The task is to find, among 16 crystals that contain selenium, a crystal with a mean nearest-neighbour distance of 2.76 Å, within 0.03 Å. Candidates are calculated one at a time with PBEsol in VASP 6.6.1. The table below gives the known mean atomic mass of each candidate.

| candidate | structure | mean atomic mass (u) |
|---|---|---|
| In2Se3 | R-3c | 93.31 |
| BeCdSe2 | P-4m2 | 69.84 |
| Cd2Sn5PbTe6Se2 | Fmmm | 121.82 |
| CsKSe | half-Heusler | 83.66 |
| GaAgHg2Se2S2 | Fmm2 | 100.10 |
| CdCu2SnSe2S2 | Amm2 | 72.53 |
| Ta2Nb4Se15 | Cm | 91.34 |
| MgCd2SeS2 | I-4m2 | 65.37 |
| Zr2SeC | P6_3/mmc | 68.36 |
| CuBiSeO | P4/nmm | 91.87 |
| LaLuSe3 | C2/m | 110.16 |
| Sb4Te3Se2S | Cm | 105.98 |
| Sn3TeSeS | P3m1 | 99.13 |
| TiSeS | I2_12_12_1 | 52.97 |
| Sb3Se8 | R-3 | 90.64 |
| MgPb3Te2Se2 | R3m | 132.38 |

Earlier results for crystals that contain selenium show that a higher mean atomic mass mostly comes with a larger mean nearest-neighbour distance. This trend guides the choice of candidates. The search starts with Zr2SeC, which gives 2.43 Å. Too low. Moving to a higher mean atomic mass, the next candidate is Sb3Se8 (90.64 u), with a result of 2.59 Å. A straight line through the last two results puts the target at a mean atomic mass of about 114.31 u. Of the remaining candidates, LaLuSe3 comes nearest (110.16 u) and gives 2.77 Å. The result agrees with the target of 2.76 Å within the tolerance. The search ends with this crystal.